We are looking for a crystal with a maximum zone-centre phonon frequency without LO shift of 686.1 cm⁻¹, within 30.0 cm⁻¹, among 15 crystals of three elements. The maximum zone-centre phonon frequency without LO shift of each candidate is calculated with PET-MAD-S 1.6 in UPET, one by one.

Previous calculations provide a starting point: the bulk modulus of each candidate, shown here.

```
candidate	bulk modulus (GPa)
SrHgN (P4_2/mmc)	58
KSnBi (P6_3mc)	20
CdIrSi3 (I4mm)	124
Y4PTe3 (Pm-3m)	66
Ga2InSb3 (P3m1)	45
Y2PCl3 (P4/mmm)	58
TaVSi2 (R-3m)	152
LaTiSi2 (Pmc2_1)	75
ZnCd4Te5 (Imm2)	39
Hf4NbN5 (I4/mmm)	232
ZrWSe4 (Pc)	90
Ti4CN2 (I4/mmm)	203
Na3SiH7 (P4/mbm)	27
Ru4SiPb3 (R3)	114
HfGeO4 (Cmmm)	237
```

For crystals of three elements, earlier results show that bulk modulus and maximum zone-centre phonon frequency without LO shift tend to rise together: a higher bulk modulus mostly means a higher maximum zone-centre phonon frequency without LO shift. We use this to pick the next candidate. The search begins with CdIrSi3, giving 448.8 cm⁻¹. That is too low, so the next pick has a higher bulk modulus: TaVSi2, at 152 GPa. It gives 399.5 cm⁻¹. With TaVSi2, the value moved away from the target rather than toward it. The bulk modulus is a guide, not the whole answer, so we carry on. Since the value falls short, we look for a higher bulk modulus and choose Ti4CN2, with 203 GPa. Its result is 703.8 cm⁻¹. This crystal fits the target of 686.1 cm⁻¹, and the search ends here.